The question is which of 15 crystals of space group R3m has a band gap of 2.37 eV, within 0.20 eV. The band gap is calculated for one candidate at a time, with LAK in VASP 6.6.1. The following table lists the mean nearest-neighbour distance of the candidates. Each value is taken from earlier calculations.

```
candidate   mean nearest-neighbour distance (Å)
In2BiP                                   2.7043
MgSiN2                                   1.7808
GaAlP2                                   2.3091
Al2AsP                                   2.4071
CsBrO3                                   1.9776
AlIn4As2N3                               2.2390
MgHgTe2                                  2.8483
Al2SbAs                                  2.5467
ZrHf4PC4                                 2.3447
AlIn4Sb5                                 2.8375
KBrO3                                    1.9103
RbBrO3                                   1.9471
VWPC                                     2.1952
Zn3AlInO6                                1.9706
InAlSb2                                  2.7575
```

For crystals of space group R3m, earlier results link mean nearest-neighbour distance and band gap. When the mean nearest-neighbour distance is larger, the band gap is mostly smaller. This guides the search.

The first candidate is GaAlP2. Its band gap comes out at 1.43 eV. This is below the target. A smaller mean nearest-neighbour distance should help. VWPC has a mean nearest-neighbour distance of 2.1952 Å, and its result is 0.00 eV. The value for VWPC went away from the target. This contradicts the rule of thumb. The mean nearest-neighbour distance is only part of the picture. The search goes on from here. Since the result is too low, the next candidate has a smaller mean nearest-neighbour distance. It is MgSiN2, whose mean nearest-neighbour distance is 1.7808 Å. The calculation gives 2.42 eV. This crystal meets the target within the tolerance. No further candidates are needed.